We want to find the biaxial strain in the (001) plane at which the mean nearest-neighbour distance of Al4Ga2AsP5 (Cm) reaches 2.4135 Å, within 0.0010 Å. We answer this with calculations using GFN1-xTB in tblite. The runs are limited to 0, +1, +2 and +3 %.

We begin with a run at +3 %. It gives 2.4222 Å. It is known that stretching a crystal usually moves its atoms apart. The current value is too high, so the next setting was +2 %. This run gave 2.4162 Å. The last step helped, but it was too small. The next run is at +1 %, further on. It gives 2.4097 Å. The search ends without a match. The target is 2.4135 Å. The results for +1 % and +2 % lie on either side of it, but neither is close enough. The best is +2 %, which gave 2.4162 Å. Linear interpolation puts the target at about +1.6 %.

Table of all runs, in the order they were carried out:

```
strain (%),mean nearest-neighbour distance (Å)
3,2.4222
2,2.4162
1,2.4097
```